Picking a crystal from crystals that contain aluminium by its formation energy

This search aims to find which of 13 crystals that contain aluminium reaches a formation energy of -0.1554 eV/atom, to within 0.0300 eV/atom. The calculations use PET-OMAD-S in UPET, one crystal after another. The table below gathers the mean nearest-neighbour distance of each candidate, taken from earlier calculations.

<table>
<tr><th>candidate</th><th>structure</th><th>mean nearest-neighbour distance (Å)</th></tr>
<tr><td>Al2In</td><td>P-3m1</td><td>2.88</td></tr>
<tr><td>Al2InSbP2</td><td>I-4m2</td><td>2.47</td></tr>
<tr><td>AlAgSi</td><td>P4/nmm</td><td>2.52</td></tr>
<tr><td>Al3PN2</td><td>Imm2</td><td>1.98</td></tr>
<tr><td>Al3Ga2Sb4As</td><td>Imm2</td><td>2.60</td></tr>
<tr><td>AlSb</td><td>zinc blende</td><td>2.67</td></tr>
<tr><td>AlGa2SbP2</td><td>I-4m2</td><td>2.42</td></tr>
<tr><td>Ti4AlInC2</td><td>P-6m2</td><td>2.31</td></tr>
<tr><td>Al4GaIn2Sb7</td><td>Imm2</td><td>2.68</td></tr>
<tr><td>AlGa2InAs2N2</td><td>Cm</td><td>2.11</td></tr>
<tr><td>La6MgAl</td><td>P4/mmm</td><td>3.45</td></tr>
<tr><td>Zr3Al3C5</td><td>P6_3/mmc</td><td>2.14</td></tr>
<tr><td>AlGaInSb2P</td><td>C222_1</td><td>2.55</td></tr>
</table>

For crystals that contain aluminium, previous calculations show that those with a larger mean nearest-neighbour distance usually also have a higher formation energy, and the search makes use of this trend.

1. For Al2In, the first crystal tried, the result is 0.1029 eV/atom.
2. Being too high, the result points towards a smaller mean nearest-neighbour distance, so AlGaInSb2P is tried next. Its mean nearest-neighbour distance is 2.55 Å, and it yields -0.1643 eV/atom.

The result sits close enough to the target to settle the matter, and the search ends with this crystal after two runs.